At what pressure does the lattice parameter a of MgAu (CsCl type) reach 3.159 Å, to within 0.006 Å? We answer this with calculations using PBEsol in VASP 6.6.1. It should be borne in mind that the computations are limited to 0, 5, 10 and 15 GPa.

We begin at 5 GPa and obtain 3.205 Å. It is known that pressure usually shortens the lattice parameters. With the present result too high, that points us towards 10 GPa, and the calculation there gives 3.163 Å. This meets the target of 3.159 Å within the tolerance, and the search ends after two runs.